The question was which of 12 crystals that contain nitrogen has an effective hole mass of 1.05 mₑ, within 0.06 mₑ. I calculated the effective hole mass one candidate at a time with GLLB-SC in GPAW 26.7.0. Before these calculations, I relaxed the structures with r2SCAN.

From calculations done before, the minimum direct gap of each candidate is as follows:

| candidate | minimum direct gap (eV) |
|---|---|
| AlBN2 (Pca2_1) | 7.6 |
| B3As2N (Imm2) | 0.9 |
| SrCa2N2 (P-3m1) | 4.0 |
| B3P2N (Cmc2_1) | 1.4 |
| AlIn3N4 (C2/m) | 1.9 |
| Hf3Ge3N8 (C2) | 3.5 |
| CaGe6N8 (Imm2) | 5.2 |
| Tl3Se3N (R3m) | 0.7 |
| BN (zinc blende) | 11.3 |
| TaCuN2 (R-3m) | 2.2 |
| HfGe5N8 (R-3m) | 2.0 |
| Hf3N4 (I-43d) | 3.8 |

Earlier results for crystals that contain nitrogen show that those with a larger minimum direct gap mostly have a larger effective hole mass as well, so I used that to guide the choice. I started with Tl3Se3N, which gave 0.69 mₑ. Too low, so I picked Hf3Ge3N8, whose minimum direct gap of 3.5 eV is larger. Its result was 1.04 mₑ. That matches the target of 1.05 mₑ, so the search among the crystals ended here after two runs.